Search over biaxial strain in the (0001) plane for a set minimum direct gap of Ga7InP8 (P3m1)

The question is which biaxial strain in the (0001) plane brings the minimum direct gap of Ga7InP8 (P3m1) to 0.46 eV, within 0.02 eV. Calculations with LDA in Quantum ESPRESSO answer it. The set of possible settings is limited to 0, +1, +2 and +3 %.

At 0 %, the first result is 0.83 eV.

The first setting lay at the edge of the range. The resulting value was too high. The search could only continue in one direction. It continued with +1 %. The value there is 0.70 eV.

Fitting a straight line to the last two points puts the target at about +2.8 %. The run at +3 %, the nearest option, gives 0.47 eV.

The value falls inside the tolerance. The search took three runs in all.